### Search among arsenic-doped crystals that contain selenium for a wanted maximum gap near the Fermi level

Among 9 arsenic-doped crystals that contain selenium, we looked for a crystal with a maximum gap near the Fermi level of 0.747 eV, within 0.020 eV. Each candidate was calculated separately with PBE+D3(BJ) in GPAW 26.7.0. Before the search began, we collected the distance to the site's neighbours of each candidate from earlier calculations, as shown in the table.

```
candidate	crystal structure	defect	mean distance to neighbours (Å)
W3MoTe4Se4	Pmm2	As-doped, cell of 24 atoms	2.5378
WMo2Se6	Cm	As-doped, cell of 27 atoms	2.5465
HfSnSeS3	P3m1	As-doped, cell of 24 atoms	2.6557
GaInTeSe	R3m	As-doped, −2.4% biaxial strain in the (0001) plane, cell of 28 atoms	2.5966
GaSe	R3m	As-doped, −1% biaxial strain in the (0001) plane, cell of 28 atoms	2.4225
WTeSe	P6_3mc	As-doped, cell of 24 atoms	2.5550
GaInSeS	R3m	As-doped, cell of 28 atoms	2.4498
Ga2In2TeSe3	P3m1	As-doped, cell of 32 atoms	2.5932
W4Te3Se5	P3m1	As-doped, cell of 36 atoms	2.5509
```

We used a trend seen in earlier results for arsenic-doped crystals that contain selenium: a larger distance to the site's neighbours mostly went with a smaller maximum gap near the Fermi level. The search began with As-doped HfSnSeS3. Its maximum gap near the Fermi level was calculated as 0.245 eV. That was too low, so a crystal with a smaller distance to the site's neighbours came next: As-doped GaInSeS, whose distance to the site's neighbours was 2.4498 Å. It gave 0.582 eV. With the result too low, we chose As-doped GaSe, whose distance to the site's neighbours of 2.4225 Å was smaller. Its calculation gave 0.749 eV. This was the crystal we had been looking for, and the search ended there.